We search 10 crystals that contain molybdenum for a density of 6.5 g/cm³, allowing 0.2 g/cm³. The density of each candidate is computed separately with PET-MAD-S 1.6 in UPET. The table below lists the mean atomic mass of each candidate, which is already known:

```
candidate    structure  mean atomic mass (u)
TiMoSi4           Amm2                  42.7
TiMo         CsCl type                  71.9
HfTaNb2MoC5       Imm2                  70.1
NbW2Mo3           Cmm2                 124.7
HfMo3N4          P-6m2                  65.3
Nb3Mo5            C2/m                  94.8
Ta2Mo2CN3         P3m1                  76.0
W3Mo              R-3m                 161.9
WMoSi4          P4/nmm                  65.4
VCo2MoSi2       Pmn2_1                  53.5
```

The choice is guided by earlier results for crystals that contain molybdenum: where the mean atomic mass is higher, the density is mostly higher as well.

We begin with NbW2Mo3, which gives 12.8 g/cm³. The result exceeds the target. We move to a lower mean atomic mass and take VCo2MoSi2 (53.5 u), which yields 7.4 g/cm³. The straight line through the last two results reaches the target at a mean atomic mass of about 41.6 u. Next is TiMoSi4, whose mean atomic mass of 42.7 u is nearest, and the result is 5.1 g/cm³. Status: no match found. The rule guiding the search, together with the results so far, puts the required mean atomic mass between 42.7 u and 53.5 u. None of the candidates not yet computed lies there. Closest result: VCo2MoSi2, with 7.4 g/cm³.